The aim is to find, among 11 films with (110) faces, a crystal whose electron affinity is within 0.200 eV of 2.463 eV. Each candidate is calculated in turn with LDA in Quantum ESPRESSO. Structural relaxation was carried out beforehand with PBEsol. From earlier calculations, the candidates have the following band gaps.

| candidate | crystal structure | film | band gap (eV) |
|---|---|---|---|
| Zn5S3O2(110) | – | 10 Å, O at the surface | 1.1 |
| LiI(110) | rock salt | 10.5 Å | 3.4 |
| BN(110) | – | 8 Å, B at the surface | 2.3 |
| ZnS(110) | – | 10 Å, S at the surface | 2.3 |
| InAs(110) | zinc blende | 12.9 Å | 0.4 |
| In2SbAs(110) | – | 9 Å, Sb at the surface | 0.5 |
| NaSi2N3(110) | Cmc2_1 | 9.5 Å | 3.1 |
| Ti3Sn3Se2S10(110) | – | 8 Å, Se at the surface | 0.5 |
| TiO2(110) | rutile | 9.7 Å | 1.4 |
| ZnSe(110) | zinc blende | 15.9 Å | 1.5 |
| GeO2(110) | rutile | 12.5 Å | 1.4 |

Earlier results for films with (110) faces show that those with a larger band gap mostly have a smaller electron affinity, which guides the choice. Zn5S3O2(110) comes first and gives 4.648 eV. Since the result is too high, we turn to a larger band gap and take BN(110) (2.3 eV). It gives 4.568 eV. This is too high, so a crystal with a larger band gap follows: LiI(110) (3.4 eV), which gives 2.421 eV. It is thus the crystal sought, identified after three runs.